Which of 9 crystals that contain hafnium comes to a volume per atom of 15.1 Å³, within 0.2 Å³? Calculations with PBEsol in VASP 6.6.1, made one candidate at a time, answer this. For all candidates the mean atomic mass is known beforehand, as shown here.

| candidate | structure | mean atomic mass (u) |
|---|---|---|
| Hf3W5N8 | Pmm2 | 98 |
| HfF2 | I4/mmm | 72 |
| BaNaHfNbO6 | F-43m | 53 |
| HfRhSiP | P4/nmm | 85 |
| HfSiSnO6 | P1 | 47 |
| LaHfNO2 | I2_12_12_1 | 73 |
| HfTaSi2 | R-3m | 104 |
| Hf2MnAs2 | Cm | 112 |
| HfAuGe | I4/mmm | 149 |

Among crystals that contain hafnium, a higher mean atomic mass has mostly gone with a larger volume per atom in earlier results. This guided the choice of candidates.

A first calculation for HfTaSi2 gave 17.5 Å³. With the result too high, a lower mean atomic mass was called for, and HfF2 (72 u) came next, giving 12.0 Å³. I estimated the required mean atomic mass at about 90 u with a straight line through the last two points. HfRhSiP, at 85 u, was the closest match left and gave 15.2 Å³. That places the crystal within the tolerance, and the search among the candidates ended there.